We look for a crystal among 13 films that contain oxygen with an electron affinity of 4.052 eV. A deviation of up to 0.200 eV is accepted. Each candidate is calculated separately with SIESTA at the PBE level. For each candidate, the band gap is known from earlier calculations. The table lists these values.

```
candidate           crystal structure                     film  band gap (eV)
SnSiO4(100)                   P-42_1m                    8.9 Å           1.37
Ta2ZnO6(001)                       C2                   11.7 Å           3.90
NaNbO3(10-11)                     R-3                   17.9 Å           3.78
HfTiO4(100)                      Pmma                    3.9 Å           2.70
SrCaTi2O6(100)                  I-42m                    8.2 Å           2.40
TiO2(110)                    I4_1/amd                    4.0 Å           1.81
Zr2SiSnO8(100)                  I-4m2                    6.8 Å           2.32
YTaO4(010)                       P2/c                   16.6 Å           4.03
In2Si2O7(110)                    C2/m                   10.5 Å           1.90
YNbO4(010)                       C2/c                   11.1 Å           3.39
MgZn3CdCuO6(10-10)                  –  10 Å, Cu at the surface           0.33
Na2O(111)                antifluorite                   12.8 Å           1.73
HfSnO4(100)                      Cmmm                   13.7 Å           1.32
```

Among films that contain oxygen, a larger band gap mostly goes with a smaller electron affinity. This comes from earlier results. It helps us pick the next candidate.

The first candidate is Ta2ZnO6(001). Its electron affinity comes out as 1.933 eV. The result is below the target. The next candidate should have a smaller band gap. We take Zr2SiSnO8(100), whose band gap is 2.32 eV, and get 4.779 eV. From a linear estimate, the target sits at a band gap of about 2.72 eV. HfTiO4(100) (2.70 eV) is the closest candidate left. We get 4.206 eV. This crystal matches the target within the tolerance. The search is done.